Goal of this workflow: among 9 crystals that contain palladium, find one whose net spin moment per atom is within 0.030 μB of 0.373 μB. The candidates are calculated one at a time in SIESTA at the PW91 level. Structure relaxation was done in an earlier step, using PBE. Each candidate's density of states near the Fermi level is known from previous calculations and is listed below.

| candidate | structure | DOS within 0.2 eV of the Fermi level (states/eV per atom) |
|---|---|---|
| MnFeNiPd | Pmmm | 0.961 |
| Fe2Ni3Pd2Ru | Pmm2 | 0.949 |
| Ni2Pd2Pt3 | R3m | 1.662 |
| FeCoPd2 | Pmmm | 1.002 |
| Co5Pd3 | P-6m2 | 1.055 |
| Co4Pd | Immm | 1.091 |
| MnFePd2 | Pmmm | 0.796 |
| FePd | WC type | 1.009 |
| Fe2CoPd | P4/mmm | 0.639 |

In earlier results for crystals that contain palladium, the net spin moment per atom was mostly smaller where the density of states near the Fermi level was higher. We use that to pick the next candidate.

The first candidate is FePd, and its net spin moment per atom comes out at 1.638 μB.

We need to come down, so we try Ni2Pd2Pt3, whose density of states near the Fermi level of 1.662 states/eV per atom is higher. The calculation gives 0.367 μB.

That matches 0.373 μB within the tolerance, so this crystal is the one, found after two runs.